Matching a target minimum direct gap within a set of crystals of four elements

We sought, among 12 crystals of four elements, one with a minimum direct gap of 1.97 eV, within 0.09 eV. The minimum direct gap was calculated for one candidate at a time, using PBE in VASP. Earlier calculations provide the formation energy for every candidate, as given below.

```
candidate	structure	formation energy (eV/atom)
Y2ScInN4	I-4m2	-1.2151
Li2TiMoO6	R3	-2.4037
LaTi2CuO6	P4/mmm	-2.6595
Al12SbAs9P2	Pm	-0.4701
Li2NbBiO6	R-3	-1.8937
CdCu2SiTe4	I-42m	-0.1789
BaSrBi4O12	P2/m	-1.3792
ZrTiSi2O8	I-4m2	-2.9493
LuGa2InO6	R3	-2.1574
NaSrIn3P4	P-43m	-0.3025
TaNbAg2O6	Cm	-1.9260
Sc2AlGaN4	R3m	-1.2004
```

Guided by earlier results for crystals of four elements, candidates were chosen on the basis that a higher formation energy mostly goes with a smaller minimum direct gap among them.

With BaSrBi4O12 as the first candidate, the minimum direct gap is 1.29 eV.

Being too low, the value calls for a lower formation energy. For LuGa2InO6, with -2.1574 eV/atom, the result is 2.36 eV.

Following the linear estimate of about -1.8738 eV/atom for the formation energy, the next candidate was Li2NbBiO6 (-1.8937 eV/atom), which yields 1.54 eV.

From the last two results, a straight line meets the target at a formation energy of roughly -2.0320 eV/atom. Among those left, TaNbAg2O6 is nearest with -1.9260 eV/atom, and its result is 1.93 eV.

With this result within the tolerance, the crystal meets the target of 1.97 eV, and no further candidates were examined.